I go through 13 crystals that contain rubidium one by one, calculating the band gap with PBEsol in VASP 6.6.1, until one is within 0.10 eV of 2.88 eV. Table of formation energy for the candidates, taken from earlier calculations:

| candidate | formation energy (eV/atom) |
|---|---|
| RbZnH2I3O (Cc) | -1.119 |
| RbZnBi (P4/nmm) | -0.241 |
| RbCdCO3F (P-6m2) | -1.763 |
| Rb2SeBr6 (Fm-3m) | -1.092 |
| RbYCdN2 (Ima2) | -0.308 |
| Rb2ScTlCl6 (Fm-3m) | -1.870 |
| CsRbTl2Cl6 (F-43m) | -1.326 |
| RbZrFeAs2 (I-4m2) | -0.494 |
| Rb4ZnHgCl8 (Pm) | -1.561 |
| CsRbLiInCl6 (F-43m) | -1.697 |
| RbAu3IN (P3m1) | 0.109 |
| RbCdBr3 (P6_3mc) | -1.346 |
| RbLiS (P6_3/mmc) | -1.168 |

My choice follows earlier results for crystals that contain rubidium, in which a higher formation energy mostly came with a smaller band gap.

The first crystal I calculate is Rb2SeBr6, with a band gap of 1.57 eV. Too low, so next a crystal with a lower formation energy: CsRbLiInCl6, at -1.697 eV/atom. It gives 2.91 eV. This is the crystal sought. Search finished after two runs.